The aim is to find the pressure at which ZrSiO4 (R-3m) attains a density of 2.358 g/cm³, to within 0.007 g/cm³. Calculations with WC in SIESTA 5.4.2 provide the answer. We restrict the runs to 0, 2, 4 and 6 GPa, and no intermediate settings are computed.

The search starts at 0 GPa, where the result is 2.225 g/cm³.
The value so far is too low. Since pressure raises the density, the search moves to 2 GPa, which gives 2.273 g/cm³.
The two most recent runs define a straight line that meets the target at about 5.5 GPa. The run at 6 GPa, the nearest available setting, gives 2.362 g/cm³.
This meets the target of 2.358 g/cm³ within the tolerance, so no further runs are needed.